## Screening crystals that contain oxygen for a target minimum direct gap

Out of 13 crystals that contain oxygen, the goal is one with a minimum direct gap of 2.92 eV, within 0.20 eV. Candidates are calculated one after another with HSE06 in the unnamed plane-wave code. Before these calculations, the structures had been relaxed with a different method, r2SCAN. The mean atomic mass is already known for every candidate, as listed below.

```json
[
  {"candidate": "ZrHf3O8", "structure": "Cmmm", "mean atomic mass (u)": 62.89},
  {"candidate": "SiPbO3", "structure": "cubic perovskite", "mean atomic mass (u)": 56.66},
  {"candidate": "Hf3GeO8", "structure": "Cmmm", "mean atomic mass (u)": 61.34},
  {"candidate": "MgCd2O3", "structure": "P3m1", "mean atomic mass (u)": 49.52},
  {"candidate": "NaIO3", "structure": "P6_3", "mean atomic mass (u)": 39.58},
  {"candidate": "LuAlO3", "structure": "R-3c", "mean atomic mass (u)": 49.99},
  {"candidate": "In2O3", "structure": "C2/m", "mean atomic mass (u)": 55.53},
  {"candidate": "SiO2", "structure": "I-42d", "mean atomic mass (u)": 20.03},
  {"candidate": "LaAlO3", "structure": "R-3c", "mean atomic mass (u)": 42.78},
  {"candidate": "La2ZrPbO6", "structure": "R32", "mean atomic mass (u)": 67.22},
  {"candidate": "SiO2", "structure": "C222_1", "mean atomic mass (u)": 20.03},
  {"candidate": "Al2O3", "structure": "Cmcm", "mean atomic mass (u)": 20.39},
  {"candidate": "SiO2", "structure": "P4_12_12", "mean atomic mass (u)": 20.03}
]
```

Earlier results for crystals that contain oxygen show that those with a higher mean atomic mass mostly have a smaller minimum direct gap. That is a useful guide when choosing the next candidate.

I started with SiO2 (C222_1), which gives 7.49 eV.

We are above the target, so I chose SiPbO3, which has a higher mean atomic mass (56.66 u). The calculation gives 4.27 eV.

That is too high, so the next candidate should have a higher mean atomic mass: La2ZrPbO6, with 67.22 u. It gives 2.76 eV.

So this crystal is the one, found after three runs.